This search looks for the pressure at which PdPtSiGe (Pm) has a lattice parameter c of 5.9987 Å, within 0.0050 Å. Each run uses PBEsol in the unnamed plane-wave code. Runs are available only at 0, 2.5, 5 and 10 GPa.

The search starts at 0 GPa. The result is 6.0493 Å.

The last result was too high. The next setting was chosen on the side indicated by a known effect. That effect is that pressure usually shortens the lattice parameters. With 5 GPa, the value is 6.0001 Å. The target of 5.9987 Å is reached within the tolerance. The search ends here after two runs.